## Screening crystals that contain oxygen for a chosen volume per atom

Among 8 crystals that contain oxygen, we are looking for one with a volume per atom of 7.5 Å³, within 0.4 Å³. We compute the volume per atom for one crystal after another, using r2SCAN in the unnamed code.

The table below gives the mean atomic mass of each candidate, which we know in advance.

```
candidate,mean atomic mass (u)
Mg3ZnO4 (P4/mmm),25.29
ZrHfZn2O6 (Fm-3m),49.65
NaLuTi2O6 (Amm2),38.97
La2GaAg3O6 (C2/m),63.93
SiO2 (Pa-3),20.03
Y3InO (Pm-3m),79.51
WSnO5 (I4mm),54.65
BaLiLaTeO6 (F-43m),50.68
```

Among crystals that contain oxygen, earlier results show that a higher mean atomic mass mostly comes with a larger volume per atom. This guides which candidate we try next.

1. We start with Y3InO, and its volume per atom comes out as 21.7 Å³.
2. The result exceeds the target, so a lower mean atomic mass is needed. SiO2 has 20.03 u and gives 7.3 Å³.

This result is close enough to 7.5 Å³, which makes it the crystal we were after.